Which pressure brings the density of Ge2PbC (P3m1) to 7.75 g/cm³, within 0.01 g/cm³? Calculations with rev-vdW-DF2 in VASP can answer this. Calculations can only be run at the following settings: 0, 0.5, 1, 1.5 and 2 GPa.

At 0 GPa, the calculation gives 7.71 g/cm³. At this point the result is too low. It is known that pressure raises the density, so the search moves to 1 GPa. This gives 7.82 g/cm³. A straight line through the last two runs reaches the target at about 0.36 GPa. The nearest available setting is 0.5 GPa, which gave 7.77 g/cm³. The target of 7.75 g/cm³ falls between the results obtained at the neighbouring settings 0 GPa and 0.5 GPa. Neither is within the tolerance, so no setting is found. The closest result is the one for 0.5 GPa, namely 7.77 g/cm³. A linear estimate between the two points gives about 0.33 GPa.